For NbWSiC (R3m), the biaxial strain in the (0001) plane is varied until the density reaches 9.61 g/cm³ within 0.01 g/cm³. Each run is a PBE calculation in CP2K. No values are stored for settings other than 0, +1.2, +2.4 and +3.6 %.

The search opens with a run at +1.2 %, which gives 9.53 g/cm³. It is known that stretching a crystal usually lowers its density. With the current value too low, the next setting is 0 %, and it gives 9.61 g/cm³. This is within the tolerance, so the search ends here.